# Maximum zone-centre phonon frequency without LO shift across elemental crystals: locating a match

Here 8 elemental crystals are searched for a maximum zone-centre phonon frequency without LO shift of 467.5 cm⁻¹, within 10.0 cm⁻¹. LDA runs in SIESTA take them one after another. Candidates and their mean nearest-neighbour distance, from earlier calculations:

```
candidate,structure,mean nearest-neighbour distance (Å)
Ga,Cmce,2.46
Co,Fd-3m,2.37
Si,P6_3/mmc,2.35
Zr,hcp,3.13
Au,hcp,2.85
Ni,hcp,2.42
Sc,hcp,3.11
Ge,diamond,2.45
```

In earlier results on elemental crystals, mean nearest-neighbour distances and maximum zone-centre phonon frequencies without LO shift mostly move in opposite directions: a larger mean nearest-neighbour distance, a lower maximum zone-centre phonon frequency without LO shift. That guides the choice.

Starting with Co gives 495.8 cm⁻¹.

The last result is above the target, so the search moves to a larger mean nearest-neighbour distance. Ge, with 2.45 Å, gives 295.9 cm⁻¹.

To bring the value up, the next candidate has a smaller mean nearest-neighbour distance: Ni (2.42 Å). It returns 317.4 cm⁻¹.

No match was found. Given the rule that guided the search and the values found so far, the mean nearest-neighbour distance of the wanted crystal should fall between 2.37 Å and 2.42 Å. Every untried candidate lies outside that range. The nearest value came from Co, at 495.8 cm⁻¹.